# Finding the pressure that gives Cs2AuPtO6 (Fm-3m) a chosen change in volume per atom

The change in volume per atom of Cs2AuPtO6 (Fm-3m) is to reach −12.1 % within 0.6 %. The pressure needed is found by calculations with PBE in CP2K. Only the settings 5, 10, 15 and 20 GPa are available for runs.

The first run, at 15 GPa, gives −13.4 %. Too low, direction unknown from one run. Second run at 20 GPa gives −15.9 %.

The step went the wrong way. Reversing to 5 GPa gives −6.5 %. Since the target falls between the runs at 5 GPa and 15 GPa, 10 GPa is next. It gives −10.4 %. Neither 10 GPa nor 15 GPa, the two settings whose results enclose −12.1 %, is within tolerance. 15 GPa is closer, giving −13.4 %. A straight line between them places the target at approximately 12.8 GPa.